**Screening films that contain germanium for a wanted value of the minimum direct gap**

This experiment searches 11 films that contain germanium for a minimum direct gap of 2.89 eV, allowing 0.10 eV either way. Each candidate is calculated separately with r2SCAN, using the unnamed plane-wave code.

Earlier calculations give the mean nearest-neighbour distance for every candidate, as the following table shows.

```
candidate	crystal structure	film	mean nearest-neighbour distance (Å)
Ag2GeTeS2(100)	Imm2	8.3 Å	2.351
HfGeO4(100)	Cmmm	16.5 Å	1.907
SiGeN2O(100)	P2_1	9.5 Å	1.674
Ga2GeTe(110)	I-42d	16.8 Å	2.506
Cu2GeTeS2(100)	Imm2	3.9 Å	2.246
Li2GeO3(100)	Cmc2_1	14.5 Å	1.793
BaLi2GeS4(100)	I-42m	13.4 Å	2.397
LiGe2N3(110)	Cmc2_1	14.3 Å	1.842
CdGeAs2(110)	I-42d	16.8 Å	2.475
Cd2Ge2BiAs3(110)	–	8 Å, Bi at the surface	2.504
ZnGeO3(10-11)	R-3	4.1 Å	1.881
```

For films that contain germanium, earlier results suggest that the mean nearest-neighbour distance and the minimum direct gap mostly move in opposite directions. Candidates with a larger mean nearest-neighbour distance are therefore expected to have a smaller minimum direct gap. Candidate 1 is Cd2Ge2BiAs3(110), giving 0.84 eV. The result lies below the target, which points to a smaller mean nearest-neighbour distance. The next candidate is HfGeO4(100), with 1.907 Å, and it gives 1.65 eV. The value is too low, so the search turns to a smaller mean nearest-neighbour distance: SiGeN2O(100), at 1.674 Å, gives 3.63 eV. The straight line through the two latest results reaches the target at a mean nearest-neighbour distance near 1.761 Å, so Li2GeO3(100), at 1.793 Å the nearest remaining choice, is calculated next. It gives 4.53 eV. The rule of thumb fails for Li2GeO3(100), whose result moved away from the target. The mean nearest-neighbour distance is not all that counts, and further candidates are tried. Since the value is too high, the next crystal should have a larger mean nearest-neighbour distance. The choice is ZnGeO3(10-11), at 1.881 Å, and it yields 2.96 eV. With this the search is complete. This crystal meets the target of 2.89 eV within the tolerance.